In this exercise we ask at which biaxial strain in the (001) plane the volume per atom of CoSi (P2_13) reaches 10.30 Å³, within 0.02 Å³. We answer it with PBEsol calculations in VASP. The available settings are limited to -3, -2, -1 and 0 %.

The first run, at -1 %, gives 10.42 Å³.

The current value is too high, and stretching a crystal usually gives it more volume. Both together point to -2 % as the next setting. Running it gives 10.30 Å³.

This is within the tolerance, so the search ends here.